Calculations with PBEsol in VASP 6.6.1 serve to find the pressure that brings the density of YAlO3 (R32) to 4.97 g/cm³, to within 0.01 g/cm³. Calculations are available only at 0, 2, 4, 6 and 8 GPa, so the answer must be chosen from these settings.

The first run, at 0 GPa, gives 4.81 g/cm³. Because pressure raises the density, a value that is too low calls for a move to 2 GPa. That setting gives 4.86 g/cm³. The last two points, joined by a straight line, meet the target at roughly 6.4 GPa. The closest available setting is 6 GPa, with a result of 4.97 g/cm³. The target of 4.97 g/cm³ is thereby reached within the tolerance, after three runs in total.